# Searching among films with (11-20) faces that contain phosphorus for a crystal with a given ionisation energy

Problem: which of 12 films with (11-20) faces that contain phosphorus has an ionisation energy of 4.843 eV, within 0.040 eV? I calculate the ionisation energy with r2SCAN in VASP, one candidate at a time. The table below shows the band gap for every candidate, taken from earlier calculations.

```json
[
  {"candidate": "Al4SbAs2P(11-20)", "crystal structure": "P3m1", "film": "4.1 Å", "band gap (eV)": 2.14},
  {"candidate": "AlGaAsP(11-20)", "crystal structure": "P3m1", "film": "5.9 Å", "band gap (eV)": 1.32},
  {"candidate": "In2AsP(11-20)", "crystal structure": "R3m", "film": "10.6 Å", "band gap (eV)": 1.19},
  {"candidate": "AlTlAsP(11-20)", "crystal structure": "P3m1", "film": "10.3 Å", "band gap (eV)": 0.84},
  {"candidate": "In2SbP(11-20)", "crystal structure": "P3m1", "film": "6.7 Å", "band gap (eV)": 0.94},
  {"candidate": "Al4SbAsP2(11-20)", "crystal structure": "R3m", "film": "10.1 Å", "band gap (eV)": 0.70},
  {"candidate": "InP(11-20)", "crystal structure": "wurtzite", "film": "8.3 Å", "band gap (eV)": 1.86},
  {"candidate": "B3AsP2(11-20)", "crystal structure": "P3m1", "film": "8.1 Å", "band gap (eV)": 0.78},
  {"candidate": "In3AsP2(11-20)", "crystal structure": "P3m1", "film": "8.5 Å", "band gap (eV)": 1.46},
  {"candidate": "Al5SbAs3P(11-20)", "crystal structure": "R3m", "film": "4.0 Å", "band gap (eV)": 2.25},
  {"candidate": "In5As4P(11-20)", "crystal structure": "R3m", "film": "6.4 Å", "band gap (eV)": 0.78},
  {"candidate": "NaSnP(11-20)", "crystal structure": "P6_3mc", "film": "9.8 Å", "band gap (eV)": 0.34}
]
```

In earlier results for films with (11-20) faces that contain phosphorus, the ionisation energy is mostly higher when the band gap is larger. This tells me which candidate to try.

First I calculate Al4SbAs2P(11-20): 5.805 eV.

The value is too high, so the next candidate is In2AsP(11-20), with a smaller band gap of 1.19 eV. It yields 5.239 eV.

I draw a straight line through the last two results. It meets the target at a band gap near 0.53 eV, so I take Al4SbAsP2(11-20), with 0.70 eV, and get 5.171 eV.

To bring the value down I need a smaller band gap, so I calculate NaSnP(11-20) (0.34 eV) and find 3.872 eV.

I made four runs in total. Taken together with the guiding rule, they narrow the band gap of the wanted crystal to the range between 0.34 eV and 0.70 eV. Among the candidates still untried, none has a band gap there, so I end the search without a result. The closest value was 5.171 eV, for Al4SbAsP2(11-20).